I search for the biaxial strain in the (001) plane that gives Sc4InN5 (I4/m) a volume per atom of 11.644 Å³ (tolerance 0.020 Å³), calculating with PBEsol in VASP 6.6.1. Runs are possible at -1, 0, +1 and +2 % only, so I have to work with those points.

Starting point: 0 %, giving 11.474 Å³.
Stretching a crystal usually gives it more volume. With the current value too low, that points me to +2 %, and the run there gives 11.792 Å³.
A straight line through the last two runs reaches the target at about +1.1 %. The nearest available setting is +1 %, which gives 11.631 Å³.
That is within the tolerance, so I stop here after three runs.